Goal: among 11 films with (100) faces that contain oxygen, find one whose electron affinity is 2.74 eV within 0.10 eV. Method: WC calculations in SIESTA, one candidate after another. Before these calculations, the structures had been relaxed with PBE, which is a different method.

The following table gives the band gap of the candidates, taken from earlier calculations.

```
candidate       crystal structure    film  band gap (eV)
LaClO(100)                 P4/nmm   4.1 Å           4.69
ZrO2(100)                P4_2/nmc   3.6 Å           3.56
VMnO4(100)                 Pmn2_1   5.7 Å           0.42
LaNbSi2O8(100)              I-4m2   3.5 Å           1.14
ZrHfO4(100)                  P2_1  15.3 Å           3.39
Sr2TiSnO6(100)               I4/m   5.7 Å           2.99
SiGeO4(100)                  Cmmm   6.1 Å           2.95
HfO2(100)                P4_2/nmc  10.8 Å           3.71
LaAlO3(100)                I4/mcm   5.4 Å           3.75
Al2O3(100)                   C2/m  11.6 Å           4.23
VPO4(100)                     I-4   5.2 Å           0.67
```

To decide which candidate to try, we use what is known about films with (100) faces that contain oxygen. Earlier results show that those with a larger band gap mostly have a smaller electron affinity. Candidate 1 is SiGeO4(100), with a calculated electron affinity of 5.23 eV. To lower the result, we choose a larger band gap. The candidate LaClO(100) (4.69 eV) gives 2.31 eV. Linear estimate from the last two results: band gap about 4.43 eV. The nearest remaining candidate, Al2O3(100) at 4.23 eV, gives 2.84 eV. This matches the target of 2.74 eV within the tolerance, so this crystal is the one we are looking for.